**SrTiN2 (P4/nmm): the pressure that gives a chosen change in volume per atom**

The change in volume per atom of SrTiN2 (P4/nmm) is to be brought to -3.34 %, within 0.40 %, by choosing the pressure. The calculations use Quantum ESPRESSO 7.5 with PBEsol. Calculations can be done at 5, 10, 15 and 20 GPa and at no other setting.

The search begins at 10 GPa, with a result of -6.45 %. With the value too low and the direction unknown after one run, the next run is at 15 GPa. It yields -9.02 %. A straight line through the last two runs reaches the target at about 3.9 GPa. The nearest setting available is 5 GPa, which gives -3.49 %. The result lies close enough to -3.34 %, so the search stops after three runs.